Screening crystals of three elements by effective electron mass

The task: among 9 crystals of three elements, find one with an effective electron mass of 0.36 mₑ, within 0.01 mₑ. Each candidate is calculated in turn with LDA in ABINIT. The geometry was not relaxed here. That step used PBEsol beforehand.

Each candidate has a known minimum direct gap. These values come from earlier calculations and are listed below.

\begin{tabular}{lrr}
\hline
candidate & structure & minimum direct gap (eV) \\
\hline
RbInTe2 & I4/mcm & 1.2 \\
B2CS & R3m & 2.8 \\
Hg2IBr & I4mm & 2.1 \\
Si2CO6 & C2 & 6.3 \\
ZnPbO2 & P4/nmm & 1.1 \\
GaAlSb2 & I-42d & 0.6 \\
Ga3P2N & Cmc2\_1 & 1.6 \\
WTeO6 & P4/mmm & 1.1 \\
BaZrO3 & cubic perovskite & 3.3 \\
\hline
\end{tabular}

For crystals of three elements, earlier results help. When the minimum direct gap is larger, the effective electron mass is mostly larger as well. The choice follows this trend.

Candidate one is GaAlSb2. Its calculated effective electron mass is 0.04 mₑ. Below target, so the search turns to a larger minimum direct gap. BaZrO3 has 3.3 eV and gives 0.47 mₑ. The linear estimate is a minimum direct gap of about 2.6 eV. Nearest among the rest is B2CS, with 2.8 eV. Its result is 0.35 mₑ. This is within the tolerance. It is the crystal we were looking for.